Dependence of the density of BaSnO3 (cubic perovskite) on the share of Ba replaced by Sr and choice of a working point

The question here is which share of Ba replaced by Sr gives BaSnO3 (cubic perovskite) a density of 7.17 g/cm³, to within 0.05 g/cm³. Calculations with rigid-ion Morse, run in LAMMPS, are used to answer it. Calculations are available only at the following settings: 0, 33.3, 66.7 and 100 %.

We begin at 33.3 %, which yields 6.89 g/cm³. The result falls short of the target. With only one run the direction is unclear, so 100 % is tried as a second point and gives 6.27 g/cm³.

A straight line through the last two runs reaches the target at about 3 %. The nearest available setting is 0 %, which gives 7.19 g/cm³. That is within the tolerance, and no further run is needed.